The target is a surface energy of 0.150 J/m², within 0.030 J/m², among 14 films that contain fluorine. Calculations with SevenNet-l3i5 in SevenNet were done for one candidate at a time.

The following table shows the mean nearest-neighbour distance of each candidate, which was obtained in earlier calculations.

```
candidate	crystal structure	film	mean nearest-neighbour distance (Å)
NaF(001)	rock salt	7.0 Å	2.33
CrCuF4(100)	Cmmm	13.5 Å	1.98
CaClF(11-20)	P6_3/mmc	7.9 Å	2.43
MgZnF4(100)	P-42_1m	9.5 Å	1.99
Rb2SnF6(11-20)	P-3m1	9.3 Å	2.19
Rb2NaCoF6(110)	Fm-3m	6.1 Å	2.09
SrZnAsF(100)	P4/nmm	4.1 Å	2.45
SnF2(111)	fluorite	10.0 Å	2.41
VF2(001)	rutile	6.6 Å	2.05
RbF(001)	rock salt	17.2 Å	2.84
ZrSiN2F2(010)	Fdd2	9.8 Å	1.75
NaMgF3(100)	Pnma	11.0 Å	2.03
CaCdF4(100)	C2/m	18.7 Å	2.37
KYF4(11-20)	R-3m	6.0 Å	2.26
```

Previous results indicate that, for films that contain fluorine, those with a larger mean nearest-neighbour distance tend to have a lower surface energy. I used this to select the candidates.

I began with VF2(001), which gives 0.996 J/m².

As this is too high, a crystal with a larger mean nearest-neighbour distance was needed, and RbF(001), at 2.84 Å, gives 0.162 J/m².

This is within the tolerance, so this crystal is the one that was being looked for.